**The density of VFeNiSi (I-4m2) as a function of pressure: locating a target value**

We look for the pressure that brings the density of VFeNiSi (I-4m2) to 7.140 g/cm³, allowing a tolerance of 0.020 g/cm³. The calculations use PET-OMat-S in UPET. Since calculations could be done at 0, 4, 8, 12 and 16 GPa only, the question must be answered among these values.

We begin at 8 GPa and obtain 7.279 g/cm³. At present the result is too high. We know that pressure raises the density, and this points towards 0 GPa. That setting gives 7.020 g/cm³. The linear estimate from the last two runs is about 3.7 GPa. The nearest setting we can use is 4 GPa, giving 7.154 g/cm³. With 7.154 g/cm³ at 4 GPa, the target of 7.140 g/cm³ is met, after three runs.